Looking among 9 crystals of space group P2/m that contain molybdenum for a Young's modulus of 320 GPa within 9 GPa. Young's modulus is calculated for one candidate at a time, with MACE-MPA-0 in MACE 0.3.16.

The table gives the volume per atom of each candidate, taken from earlier calculations.

```
candidate   volume per atom (Å³)
TaW2Mo                    16.487
NbCrMo2N4                  9.857
ZrMo3N4                   10.671
NbMo                      16.880
HfMo3N4                   10.586
TaNbMo2                   16.806
OsMoTe2Se2                21.923
ZrNb2MoN4                 11.101
TiMo3N4                    9.958
```

In earlier results for crystals of space group P2/m that contain molybdenum, the Young's modulus is mostly lower when the volume per atom is larger. This is used to pick candidates.

Run 1 is TaNbMo2, with Young's modulus at 213 GPa. The result is too low, so ZrNb2MoN4 follows, its volume per atom smaller at 11.101 Å³. Result 355 GPa. To bring the result down, TaW2Mo was tried, having a larger volume per atom of 16.487 Å³. It gives 323 GPa. This crystal lies within tolerance of the target, and the search is complete.